The task is to find, among 12 elemental crystals, one with a bulk modulus of 49.30 GPa, within 10.00 GPa. Candidates are calculated one by one with PBEsol in VASP 6.6.1.

We start from earlier calculations of the volume per atom. The table gives it for every candidate.

| candidate | volume per atom (Å³) |
|---|---|
| Rb (fcc) | 86.55 |
| Mn (fcc) | 10.35 |
| Cs (fcc) | 109.10 |
| Li (R-3m) | 20.07 |
| Rh (P6_3/mmc) | 13.52 |
| Se (Pmma) | 22.05 |
| Lu (fcc) | 27.55 |
| Cu (fcc) | 11.34 |
| Mg (fcc) | 22.64 |
| In (Cmce) | 28.33 |
| Cu (R-3m) | 11.35 |
| La (hcp) | 34.47 |

Among elemental crystals, those with a larger volume per atom mostly have a lower bulk modulus. We use this trend to choose the next candidate.

The first candidate is Mn. Its bulk modulus comes out at 311.12 GPa.

Too high. Next comes Rb, whose volume per atom is larger at 86.55 Å³. Its result is 2.93 GPa.

Below target. We move to a smaller volume per atom and calculate La, at 34.47 Å³. This gives 26.99 GPa.

Too low. Next comes Lu, whose volume per atom is smaller at 27.55 Å³. Its result is 47.23 GPa.

This is within the tolerance. The search is complete.